This entry searches 11 crystals that contain rhenium for a net spin moment per atom of 0.468 μB. A deviation of 0.020 μB is accepted. Each candidate is calculated in turn with PBE in VASP 6.6.1. The mean nearest-neighbour distance of every candidate is known from earlier calculations. It is listed below.

| candidate | mean nearest-neighbour distance (Å) |
|---|---|
| SrFeReAsO6 (R3) | 1.97 |
| Sr2MnReSb4 (I-4m2) | 2.96 |
| CrReO4 (Immm) | 1.93 |
| K2ReCl6 (Fm-3m) | 2.64 |
| YbMnReSb2 (P3m1) | 2.74 |
| FeCuRe2 (Pmm2) | 2.63 |
| BaSrReSnO6 (P3m1) | 2.11 |
| K2ReCl2F4 (P4/mmm) | 2.49 |
| ZnRePb2O6 (Fm-3m) | 2.13 |
| Mn3In4Ni8Re (Pm-3m) | 2.61 |
| YFe2ReSi2 (Cmmm) | 2.50 |

For crystals that contain rhenium, the mean nearest-neighbour distance and the net spin moment per atom tend to rise together. A larger mean nearest-neighbour distance usually means a larger net spin moment per atom. The search uses this pattern. The search starts with FeCuRe2. The result is 0.366 μB. A result that is too low calls for a larger mean nearest-neighbour distance. The candidate YbMnReSb2 has 2.74 Å. It yields 0.470 μB. This result meets the target of 0.468 μB. The search ends with this crystal.